# Finding a given Debye temperature among crystals that contain gallium

A Debye temperature of 462 K, within 20 K, is sought among 14 crystals that contain gallium. The Debye temperature of each candidate is obtained separately from a PET-OMat-S calculation in UPET.

The following table lists the candidates with the mean atomic mass of each, taken as known.

| candidate | mean atomic mass (u) |
|---|---|
| GaIn3N4 (Pm) | 59 |
| Al2Ga2SbAs2P (Ama2) | 62 |
| GaIn2As2P (Immm) | 80 |
| AlGa3InAs5 (R3m) | 73 |
| Sc6Al3GaIn2N12 (P-1) | 34 |
| ScAl2GaN4 (P4/mmm) | 28 |
| Rb3GaP2 (C2/c) | 65 |
| Ga6BSb4As3 (R3m) | 81 |
| Al4Ga4AsN7 (Cm) | 35 |
| ScAl4Ga3N8 (R-3m) | 30 |
| AlGaIn2BSb5 (C2) | 95 |
| GaAlP2 (R3m) | 40 |
| GaInS3 (R3c) | 56 |
| ScGaIn3N5 (R3m) | 53 |

The choice is guided by earlier results for crystals that contain gallium, in which the Debye temperature mostly falls as the mean atomic mass rises.

The calculation for GaIn3N4, the first candidate, yields a Debye temperature of 419 K. That is too low, so a crystal with a lower mean atomic mass is chosen next: GaInS3, whose mean atomic mass is 56 u. It gives 243 K. The rule of thumb fails for GaInS3, whose result lies further from the target than before. Evidently the mean atomic mass is not the only factor, and the search proceeds. To bring the result up, a crystal with a lower mean atomic mass is needed, and Al4Ga4AsN7, with a mean atomic mass of 35 u, gives 613 K. The last two results, taken on a straight line, point to a mean atomic mass of about 44 u, so GaAlP2 is chosen, whose mean atomic mass of 40 u is closest among those left. It gives 471 K. The value is close enough to the target of 462 K, so the search ends with this crystal.